Out of 12 crystals that contain gallium, which one has a band gap of 0.4 eV, within 0.1 eV? We calculate band gap one candidate at a time with LDA in Quantum ESPRESSO. The atomic positions and cells were relaxed with PBE+D3(BJ) first. We already have the mean atomic mass for every candidate, listed below.

| candidate | structure | mean atomic mass (u) |
|---|---|---|
| GaGeTe | R-3m | 90 |
| Ga3P3H2 | R3m | 38 |
| GaInSeS | Cm | 74 |
| Ga2Te2Se | R-3m | 95 |
| GaInSeS | P3m1 | 74 |
| Ga4Te2SeS | Pm | 81 |
| Li2Ga2TeSe3 | P3m1 | 65 |
| Ga2Tl2TeSe3 | P3m1 | 114 |
| GaCuBr4 | P2/m | 75 |
| ScGaO3 | P3m1 | 33 |
| AlGaInSe2S | Cm | 67 |
| GaTe | R3m | 99 |

So to pick the next candidate, we lean on what earlier results show for crystals that contain gallium: those with a higher mean atomic mass mostly have a smaller band gap.

We begin with GaTe and get a band gap of 0.0 eV.

Since the result is below the target, we pick Ga4Te2SeS with its lower mean atomic mass of 81 u. That gives 0.3 eV.

This crystal fits, and the search ends after two runs.